At which strain along [001] under uniaxial stress does the volume per atom of Al5AsP4 (I-4) reach 20.644 Å³, to within 0.020 Å³? Calculations with PBE+D3(BJ) in VASP 6.6.1 can answer that. The calculations can only be run at a fixed set of settings: -2.4, -1.2, 0, +1.2 and +2.4 %.

To begin with, a calculation at -2.4 % yields 20.553 Å³. The result so far is too low, and physics points the way: stretching a crystal usually gives it more volume. Moving accordingly to 0 % gives 20.708 Å³. By a linear estimate from the last two runs, the target lies near -1.0 %. The run at -1.2 %, the nearest setting available, gives 20.630 Å³. With that, the target of 20.644 Å³ is met within the tolerance after three runs.